The question is at which biaxial strain in the (0001) plane the Fermi velocity of RhTe2 (CdI2 type) reaches 6.464 ×10⁵ m/s, to within 0.010 ×10⁵ m/s. Calculations with VASP 6.6.1 at the PBEsol level are used to answer it. Calculations are, however, available only at -2.4, -1.2, 0, +1.2 and +2.4 %, so the answer must be drawn from these settings alone.

A first calculation at +1.2 % produces 6.437 ×10⁵ m/s.
The result lies below the target, but one run cannot indicate the direction to move. A second run at 0 % gives 6.501 ×10⁵ m/s.
Although the target of 6.464 ×10⁵ m/s is bracketed by the results for 0 % and +1.2 %, two neighbouring settings, it is not matched within the tolerance by either. The best available is +1.2 %, at 6.437 ×10⁵ m/s. A linear estimate places the target at about +0.7 %.